## A target band gap among crystals that contain chlorine

Here's a search through 10 crystals that contain chlorine for a band gap of 4.174 eV (tolerance 0.200 eV). Each band gap is a TASK calculation in GPAW 26.7.0, done one candidate at a time. Structural relaxation was done separately, with r2SCAN, before any of these values were calculated.

For each candidate, the mean atomic mass is already available:

```
candidate    structure  mean atomic mass (u)
LiCl         rock salt                    21
CaCl2         fluorite                    37
LiScAg2Cl6       Fm-3m                    48
TlCl         rock salt                   120
CaCl2             Pnnm                    37
NaCl         rock salt                    29
Sc3C2Cl          P-3m1                    32
Cs2NaYCl6        Fm-3m                    59
CaCl2             Pbcn                    37
Ti4Pb2ClO9F         Cm                    47
```

The earlier results for crystals that contain chlorine point to a trend: a higher mean atomic mass mostly goes along with a smaller band gap. That's what guides the choice here.

1. CaCl2 (Pbcn) comes first, at 7.510 eV.
2. That's above the target. Next is Cs2NaYCl6, whose mean atomic mass is higher at 59 u, and it gives 6.722 eV.
3. Too high. Moving to a higher mean atomic mass, the next candidate is TlCl (120 u), which gives 4.246 eV.

This crystal fits 4.174 eV, which means the search is over after three runs.